Fermi velocity across crystals that contain manganese: finding a suitable candidate

The task is to find which of 8 crystals that contain manganese has a Fermi velocity of 3.431 ×10⁵ m/s, within 0.100 ×10⁵ m/s. The Fermi velocity is computed with PBEsol in Elk 10.4.9, one candidate at a time. The mean atomic mass is already known for every candidate and is listed below.

| candidate | mean atomic mass (u) |
|---|---|
| V2MnRu (P4/mmm) | 64 |
| V2MnNi (P4/mmm) | 54 |
| MnAl (CsCl type) | 41 |
| MnZn (CsCl type) | 60 |
| MnAu (CsCl type) | 126 |
| MnCo2Si (Heusler) | 50 |
| MnAu2 (I4/mmm) | 150 |
| VMn (CsCl type) | 53 |

In earlier results for crystals that contain manganese, candidates with a higher mean atomic mass mostly showed a higher Fermi velocity. That trend guides the selection here.

The first candidate is V2MnNi, and its Fermi velocity comes out at 2.355 ×10⁵ m/s.

The result falls short, so we pick V2MnRu, with a higher mean atomic mass of 64 u. Its result is 3.029 ×10⁵ m/s.

Too low. We move to a crystal with a higher mean atomic mass, namely MnAu (126 u), which gives 6.093 ×10⁵ m/s.

Based on the results so far and the rule used to guide the search, the crystal we want should have a mean atomic mass between 64 u and 126 u. None of the remaining untried candidates falls in that range. The closest result was that of V2MnRu, at 3.029 ×10⁵ m/s.